## The share of Al replaced by Ga at which Al2O3 (R-3c) reaches a chosen volume per atom

The task was to determine the share of Al replaced by Ga that brings the volume per atom of Al2O3 (R-3c) to 9.346 Å³ within 0.060 Å³. I used SevenNet-0 in SevenNet for this. The calculations can only be carried out at 0, 25, 50, 75 and 100 %, so the answer is limited to these settings.

A first run at 25 % gave a value of 9.063 Å³. This value is too low. As one run does not show which way to go, I tried 0 % next, which gave 8.756 Å³. Drawing a straight line through the last two results, one arrives at about 48 %. The closest setting available is 50 %, and it gave 9.352 Å³. With this result the target is met within the tolerance, after three runs.

For completeness, the table below gives every run, in the order in which it was carried out.

| share replaced (%) | volume per atom (Å³) |
|---|---|
| 25 | 9.063 |
| 0 | 8.756 |
| 50 | 9.352 |